To find the biaxial strain in the (0001) plane that gives WSeS (P6_3mc) a band gap of 0.895 eV (within 0.007 eV), I ran Quantum ESPRESSO with LDA at several settings. The structures were relaxed first, with r2SCAN+D3(BJ). These calculations used them as they were. The calculations can only be done at -1, 0, +1 and +2 %, so those are the values to pick from.

The starting point was 0 %, which gave 0.868 eV. That was below the target, and one run can't show the direction. A second run at +2 % gave 0.751 eV. That step made it worse. I tried −1 % on the opposite side. The result was 0.893 eV. This lies within the tolerance of the target. The search took three runs.